The target is a formation energy of -1.027 eV/atom, with a tolerance of 0.090 eV/atom, and the candidates are 12 crystals of space group R3m that contain oxygen. Their formation energy is calculated one by one with r2SCAN in GPAW.

For each candidate, the volume per atom is already known from earlier calculations. These values are listed below.

| candidate | volume per atom (Å³) |
|---|---|
| MgSnO2 | 15.564 |
| AlBiO3 | 11.320 |
| HgNO3 | 13.919 |
| MgCuO2 | 11.614 |
| Ti3ZnCdO8 | 11.980 |
| NaAsCO | 29.811 |
| NaNbO3 | 12.410 |
| NaCNO | 13.926 |
| RbClO3 | 17.254 |
| AgNO3 | 12.219 |
| AlInO3 | 10.473 |
| Tl3AsO3 | 20.975 |

Among crystals of space group R3m that contain oxygen, earlier results show that those with a larger volume per atom mostly also have a higher formation energy. This trend guided the choice of candidates.

The search begins with NaNbO3, for which the calculation gives -2.750 eV/atom.

Since the result lies below the target, the next candidate should have a larger volume per atom. This is Tl3AsO3, with 20.975 Å³, and its calculation gives -0.902 eV/atom.

As this is above the target, the next candidate is RbClO3, whose volume per atom of 17.254 Å³ is smaller. Its calculation yields -0.774 eV/atom.

The calculation for RbClO3 departs from the expected trend and moves away from the target. This indicates that other factors besides the volume per atom play a part. The search continues with the remaining candidates. Since the result lies above the target, the next candidate should have a smaller volume per atom. This is NaCNO, with 13.926 Å³, and its calculation gives -1.056 eV/atom.

The result agrees with the target of -1.027 eV/atom within the tolerance, and the search among the crystals ends here.